In this example we want to find the biaxial strain in the (010) plane at which the maximum atomic spin moment of CrMoSb4 (P2) comes to 2.70 μB, within 0.01 μB. We answer this with calculations using PBE in VASP 6.6.1. Only -3, -2, -1 and 0 % are available as settings for the runs, and any answer must be chosen from among them.

A first run at 0 % gives us 2.78 μB.

Since the first run sat at the edge of the available settings and its value was too high, all remaining candidates lie on one side. Of these, −2 % comes next, and it gives 2.63 μB.

Using a straight line through the last two points, we estimate that the target lies at about −1.1 %. The run at −1 %, the nearest available setting, yields 2.70 μB.

This is close enough to 2.70 μB to count as a match, so no further runs are needed. In total we made three runs.

For reference, here are all of these runs again, in the order they were made.

| strain (%) | max. spin moment of an atom (μB) |
|---|---|
| 0 | 2.78 |
| −2 | 2.63 |
| −1 | 2.70 |